**Search among crystals of space group Imma for a specified transverse speed of sound**

Which of 11 crystals of space group Imma has a transverse speed of sound of 2.230 km/s, to within 0.080 km/s? Candidates are calculated one after another with PBE in VASP 6.6.1.

For each candidate, the volume per atom is available from earlier work and appears in the table below.

| candidate | volume per atom (Å³) |
|---|---|
| MgGa2O4 | 10.52 |
| BaSrCl2F2 | 22.29 |
| MgZnSiO4 | 9.85 |
| MgZnSnO4 | 11.84 |
| CsAlSO | 24.59 |
| Cd2SnO4 | 14.67 |
| MgZnGeO4 | 10.59 |
| TiSnO3 | 12.27 |
| SnSeS | 26.28 |
| NbMo | 16.83 |
| Mg2SnO4 | 11.94 |

The search is guided by earlier results for crystals of space group Imma: in these, a larger volume per atom is mostly accompanied by a lower transverse speed of sound. Calculated first, MgZnGeO4 gives a transverse speed of sound of 3.970 km/s. Too high, so BaSrCl2F2 is tried next, with a larger volume per atom of 22.29 Å³. Its result is 2.116 km/s. Too low. The search turns to NbMo, whose volume per atom of 16.83 Å³ is smaller, and finds 2.956 km/s. After three runs, the search is closed without a result. The rule used to select candidates, taken together with the values already computed, places the required volume per atom between 16.83 Å³ and 22.29 Å³. No untried candidate lies in this range. Of the crystals examined, BaSrCl2F2 came nearest, with 2.116 km/s.